For ZrTiPb2O6 (P4/mmm), the goal is a lattice parameter a of 4.076 Å, with a tolerance of 0.004 Å. The setting to vary is the pressure, and each run is a PBE calculation in VASP 6.6.1. The available runs cover 0, 3, 6, 9 and 12 GPa and nothing in between.

The first run, at 0 GPa, gives 4.101 Å. It is known that pressure usually shortens the lattice parameters. With the current value too high, the search moves to 6 GPa and obtains 4.053 Å. Treating the change between the last two runs as linear, we expect the target near 3.1 GPa. The run at 3 GPa, the nearest available, gives 4.076 Å. The value meets the target of 4.076 Å within the tolerance. The search is complete after three runs.

All of the runs discussed above are gathered here in the order they were performed.

```
pressure (GPa)  a (Å)
0               4.101
6               4.053
3               4.076
```